For RbF (rock salt), the question is what biaxial strain in the (111) plane gives a mean nearest-neighbour distance of 2.879 Å, within 0.002 Å. Runs at different settings were calculated in MACE 0.3.16 with MACE-MPA-0. It should be kept in mind that runs are possible only at 0, +0.8, +1.6 and +2.4 %.

A first run is made at 0 %, and it gives 2.860 Å. The current result is too low. From physics it is known that stretching a crystal usually moves its atoms apart. Following this, the next run used +1.6 % and gave 2.876 Å.

The result is closer but still short of the target, so the next run is at +2.4 %, further in the same direction. It gives 2.884 Å. The search ends without a match. The results for +1.6 % and +2.4 % bracket the target of 2.879 Å, but both are outside the tolerance, and there is no setting between them. The nearest result is 2.876 Å, from +1.6 %. Drawing a straight line between the two results gives an estimate of about +1.90 % for the target.